Tuning the maximum zone-centre vibration frequency of Al (fcc) through the share of Al replaced by In

Which share of Al replaced by In brings the maximum zone-centre vibration frequency of Al (fcc) to 131.89 cm⁻¹, give or take 7.00 cm⁻¹? Runs with PBEsol in VASP settle it. The available runs cover 0, 25, 50, 75 and 100 % and nothing in between.

The search opens at 25 %, where the result is 249.65 cm⁻¹. The result lies above the target, and one run cannot tell whether to raise or lower the setting. A second run at 0 % probes this and gives 324.67 cm⁻¹. A linear estimate from the last two results points to about 64 %. We run the nearest available setting, 75 %, and get 147.24 cm⁻¹. The result is closer, but not yet at the target, so we continue to 100 % and get 112.13 cm⁻¹. The search ends without a match. The target, 131.89 cm⁻¹, falls between the results for 75 % and 100 %, two adjacent settings, yet both miss it by more than the tolerance. The nearest result is 147.24 cm⁻¹, from 75 %. Drawing a straight line between the two results puts the target at roughly 86 %.

Here are all the runs from this search, in the order they were carried out.

```
share replaced (%)  max. vibration at Γ (cm⁻¹)
25                                      249.65
0                                       324.67
75                                      147.24
100                                     112.13
```